## Target minimum direct gap among crystals of three elements

The minimum direct gap was to come to 0.4 eV, within 0.1 eV, for one of 9 crystals of three elements. The candidates were calculated singly with LDA in GPAW 26.7.0 with local orbitals. Relaxation of the structures had been done with r2SCAN+D3(BJ), ahead of the calculations listed here.

The table below lists the known mean atomic mass of each candidate.

| candidate | mean atomic mass (u) |
|---|---|
| MoSeS (P-3m1) | 68.99 |
| Bi6Te7Se2 (C2/m) | 153.67 |
| CdPSe3 (R-3) | 76.06 |
| ZnSn5O6 (Pm) | 62.91 |
| W2SeS3 (P3m1) | 90.47 |
| MgSn3O4 (Pmm2) | 55.55 |
| Mo2SeS3 (Pm) | 61.18 |
| Ga2TeSe (P6_3mc) | 86.50 |
| Hf2Se3S (Pm) | 104.33 |

Earlier results for crystals of three elements showed that those with a higher mean atomic mass mostly had a smaller minimum direct gap. This guided the choice of candidates.

1. The calculation for ZnSn5O6, taken first, gave 1.7 eV.
2. This was too high, so a crystal with a higher mean atomic mass came next: Bi6Te7Se2, whose mean atomic mass was 153.67 u. It gave 0.4 eV.

This crystal met the target within the tolerance, so the search ended here.